Selecting from crystals that contain iodine by maximum zone-centre phonon frequency without LO shift

The maximum zone-centre phonon frequency without LO shift should be 3222.14 cm⁻¹, within 10.00 cm⁻¹. Candidates: 12 crystals that contain iodine, calculated in turn with r2SCAN+rVV10 in the unnamed plane-wave code.

From earlier calculations, the mean nearest-neighbour distance of each candidate is known:

| candidate | mean nearest-neighbour distance (Å) |
|---|---|
| LaBiI2O2 (P4mm) | 2.715 |
| Cs2Pb2I3Cl3 (P-4m2) | 3.165 |
| CrI3 (R-3) | 2.728 |
| PbI2 (R-3m) | 3.236 |
| SnPb2I6 (P-3m1) | 3.219 |
| In2ICl (Amm2) | 2.962 |
| Cd2AsI (P3m1) | 2.667 |
| CdPbI4 (R-3m) | 3.118 |
| CdPbI4 (P3m1) | 3.117 |
| HgPbI4 (R-3m) | 3.131 |
| CoI2 (CdI2 type) | 2.785 |
| H2C6S2I2O (P-1) | 1.426 |

The choice of candidates follows a trend seen earlier for crystals that contain iodine. Those with a larger mean nearest-neighbour distance mostly have a lower maximum zone-centre phonon frequency without LO shift. PbI2 is calculated first and gives 113.62 cm⁻¹. Too low. H2C6S2I2O, whose mean nearest-neighbour distance is 1.426 Å, is smaller in mean nearest-neighbour distance and gives 3215.58 cm⁻¹. The result is close enough to 3222.14 cm⁻¹, and the search ends with this crystal.